Identification of a crystal of prescribed elastic constant C11 among crystals of space group P6_3/mmc

To find which of 13 crystals of space group P6_3/mmc has an elastic constant C11 of 138 GPa within 10 GPa, calculations with MACE-MPA-0 in MACE were carried out candidate by candidate. The candidates are listed below together with their mean nearest-neighbour distance, as determined in earlier calculations.

```
candidate    mean nearest-neighbour distance (Å)
ThAl3                                       2.85
V2InN                                       2.22
Cr2AlB                                      2.17
Cr2AlSi                                     2.51
Hf3AlC2                                     2.38
LuMg2                                       3.24
Sr4Au3PtAs4                                 2.81
W2GeC                                       2.27
GaCuO2                                      1.91
YAlOs3Si                                    2.61
KPbAs                                       3.17
SrVS3                                       2.55
HfTa3C2                                     2.34
```

Among crystals of space group P6_3/mmc, a larger mean nearest-neighbour distance has been found in earlier results to go mostly with a lower elastic constant C11, and the choice of candidates was guided accordingly. First, GaCuO2 was calculated, yielding an elastic constant C11 of 191 GPa. The target having been exceeded, Cr2AlB was chosen for its larger mean nearest-neighbour distance of 2.17 Å. Its calculation gave 316 GPa. The result for Cr2AlB moved away from the target, contrary to the rule of thumb, so the mean nearest-neighbour distance does not alone determine the outcome. The search was continued. As the value exceeded the target, Sr4Au3PtAs4, whose mean nearest-neighbour distance is larger at 2.81 Å, was calculated next and gave 133 GPa. With this, the sought crystal was found after three runs in total.